## Density of TiWO5 (Pmn2_1) as a function of biaxial strain in the (001) plane

The aim here is to find the biaxial strain in the (001) plane at which TiWO5 (Pmn2_1) has a density of 5.39 g/cm³, within 0.01 g/cm³. The density was calculated with MACE-MPA-0 in MACE. Only the settings -0.5, 0, +0.5 and +1 % are accessible in these calculations.

Starting at +1 %, we obtain 5.33 g/cm³. Our value is too low. We know that stretching a crystal usually lowers its density, so the next setting to try is 0 %, and it yields 5.39 g/cm³. This value is close enough to the target of 5.39 g/cm³, and no further runs are needed.